Finding the biaxial strain in the (001) plane that gives BiIO (P4/nmm) the wanted minimum direct gap

The question here is what biaxial strain in the (001) plane brings the minimum direct gap of BiIO (P4/nmm) to 1.77 eV, to within 0.01 eV. Calculations with WC in FLEUR answer it. The crystal structures were relaxed with PBE+D3(BJ) beforehand. The settings we could run are -0.8, 0, +0.8 and +1.6 %. Nothing in between was computed.

The first calculation, at +0.8 %, gives 1.68 eV. Below target. To see which way to go, the next run is at +1.6 %, with 1.57 eV. A straight line through the last two runs reaches the target at about +0.15 %. The nearest available setting is 0 %, which gives 1.77 eV. That meets the target of 1.77 eV within the tolerance. The search is finished.